## Determination of the biaxial strain in the (001) plane yielding a specified density of states near the Fermi level for ZrCo2Si2 (I4/mmm)

Calculations with PBEsol in VASP were used to find the biaxial strain in the (001) plane at which ZrCo2Si2 (I4/mmm) attains a density of states near the Fermi level of 0.448 states/eV per atom, within 0.008 states/eV per atom. Runs are restricted to the settings -2, -1, 0, +1 and +2 %.

A first run was made at 0 % and gave 0.512 states/eV per atom. As the value was too high and the direction of change was not yet known, a second run was made at +1 %. It gave 0.564 states/eV per atom. According to a straight line through the two latest results, the target lies at about -1.2 %. At -1 %, the nearest possible setting, 0.471 states/eV per atom was obtained. The change was in the correct direction but insufficient. A run at -2 %, further along, gave 0.452 states/eV per atom. As this falls within the tolerance, no further settings were examined.